For Mg4ZnPd (C2/m), which thickness of a film with (100) faces brings the work function to 3.54 eV? We accept a result within 0.02 eV. Calculations are done with PBE, using VASP. Runs are possible only at 5.1, 10.1, 15.2 and 20.2 Å.

We start at 15.2 Å. The result is 3.25 eV.

This is too low. One run does not show which way to go. So a second run is made at 10.1 Å. It gives 3.38 eV.

The direction is right, so we keep going. At 5.1 Å, the result is 3.53 eV.

That is close enough to 3.54 eV. We stop here.